## Crystals that contain tellurium: search by band gap

Problem: which of 15 crystals that contain tellurium has a band gap of 1.344 eV within 0.080 eV? The band gap is calculated one candidate at a time with HSE06@PBE in GPAW. Crystal structures were relaxed beforehand with PBEsol. Values of mean atomic mass, already known for all candidates, are as follows.

```
candidate,mean atomic mass (u)
BaZnTeSe (R3m),102.32
Mg3Te2S (P3m1),60.03
Cd6Te2Se3S (Cm),99.89
In2Sb2Te3S3 (Cm),95.21
Ge2TeSe (R-3m),87.96
Zn3Te2Se (I-4m2),88.39
ZnTe (P6_422),96.49
Na2Li2TeSe (R3m),44.41
Mg6TeSeS4 (P3m1),40.05
Rb2PtTe2 (Immm),124.24
Pb4TeSe2S (Cm),143.30
Cd5PbTeS5 (Cm),88.10
BiSbTe2Se (Cm),132.98
Ge3Te2S (Cm),84.19
MgPbTeSe (R3m),109.52
```

The choice is guided by earlier results for crystals that contain tellurium, in which a higher mean atomic mass was mostly accompanied by a smaller band gap.

Mg6TeSeS4 is calculated first. Its band gap is 1.982 eV. Too high. Next: Mg3Te2S, with a higher mean atomic mass (60.03 u). Result: 2.457 eV. Contrary to the guide, Mg3Te2S moves the result away from the target. The mean atomic mass is therefore not the only factor, and the search goes on. Since the value lies above the target, Cd6Te2Se3S is chosen for its higher mean atomic mass of 99.89 u. It yields 1.306 eV. This crystal is the one sought, and the search ends after three runs.